At what biaxial strain in the (100) plane does the in-plane stress of InCuPI (I2_12_12_1) reach -1.45 GPa, to within 0.10 GPa? We answer this with calculations using PET-OMat-S in UPET. We can carry out runs at -3, -1.5, +1.5 and +3 % and at no other settings.

The first run, at -1.5 %, gives -0.70 GPa. So far the value is too high. Physics gives a clear hint here: more stretching needs more tensile stress. Following that hint, we move to -3 % and obtain -1.47 GPa. That is close enough to the target of -1.45 GPa, so we stop. For exactly -1.45 GPa, interpolation between the runs suggests a setting of about -2.96 %.